Here is the question. At which pressure does the lattice parameter a of WSnSe4 (P2/m) reach 5.56 Å, within 0.01 Å? We answer it with rev-vdW-DF2 calculations in CP2K. The catch is that runs exist for 0, 1, 2 and 4 GPa and for nothing in between.

Start with 0 GPa. The value comes out at 5.87 Å.
Right now we are too high. From physics, pressure usually shortens the lattice parameters. So the next run should use 1 GPa. That run gives 5.76 Å.
The last two runs define a straight line. That line reaches the target around 2.8 GPa. So we go to 2 GPa, which gives 5.68 Å.
From a straight line through the last two runs, the target sits at roughly 3.5 GPa. Running at 4 GPa, the closest option, gives 5.57 Å.
That is close enough to the target. The search took four runs.